Finding the biaxial strain in the (110) plane that gives TaRu (P4/mmm) the volume per atom I want

To find the biaxial strain in the (110) plane at which TaRu (P4/mmm) has a volume per atom of 16.04 Å³ (within 0.02 Å³), I ran a series of PBE calculations with SIESTA. Keep in mind that the available settings are limited to -1, 0, +1 and +2 %.

Starting at -1 %, the calculation yields 15.92 Å³.
The value so far is too low, and since stretching a crystal usually gives it more volume, the next setting to try is +1 %, which gives 16.17 Å³.
A straight line through the last two runs reaches the target at about 0.0 %. The nearest available setting is 0 %, which gives 16.05 Å³.
That meets the target within the tolerance, so we can stop here.